Among 10 crystals of space group C2/m that contain boron, I looked for one with a longitudinal speed of sound of 8.37 km/s, within 0.20 km/s, calculating the longitudinal speed of sound with MACE-MPA-0 in MACE for one candidate at a time. The following table gives the mean nearest-neighbour distance of the candidates, taken from earlier calculations.

```
candidate,mean nearest-neighbour distance (Å)
MnCrB8,1.795
Ta6WB7,2.277
Co8BC3,1.893
CoNiMo6B6,2.086
FeCoW4B4,2.105
FeNiW4B4,2.100
VMnAlB2,2.029
Mg2FeB6,1.932
Mg2TiB6,1.953
AlB5O,1.638
```

To choose the next candidate, I relied on earlier results for crystals of space group C2/m that contain boron: those with a larger mean nearest-neighbour distance mostly show a lower longitudinal speed of sound.

For FeCoW4B4, the first candidate, the result was 6.81 km/s. Since this falls short of the target, I turned to a crystal with a smaller mean nearest-neighbour distance, namely Mg2TiB6 (1.953 Å), and obtained 11.03 km/s. The last two results, taken on a straight line, point to a mean nearest-neighbour distance of about 2.049 Å. With 2.029 Å, VMnAlB2 comes nearest of the remaining candidates, and its result was 8.70 km/s. A straight line through the last two results puts the target at a mean nearest-neighbour distance of about 2.040 Å. Of the candidates left, CoNiMo6B6 comes nearest, at 2.086 Å, and it gave 8.27 km/s. This is the crystal I was looking for, so the search ends here.